## Search over biaxial strain in the (0001) plane for a target volume per atom of Mg3Sb2 (P-3m1)

Using r2SCAN in GPAW 26.7.0, I searched for the biaxial strain in the (0001) plane at which Mg3Sb2 (P-3m1) has a volume per atom of 25.585 Å³, within 0.100 Å³. Calculations are possible at -3, -1.5, 0, +1.5 and +3 % only, and at no other setting.

The first run, at 0 %, gives 26.122 Å³.

The current value is too high. From physics, stretching a crystal usually gives it more volume. The next setting is therefore -3 %, and there the value is 24.953 Å³.

Drawing a straight line through the last two points puts the target at about -1.4 %. At -1.5 %, the closest available setting, the result is 25.536 Å³.

I accepted this value, since it lies within the tolerance, and made no further runs.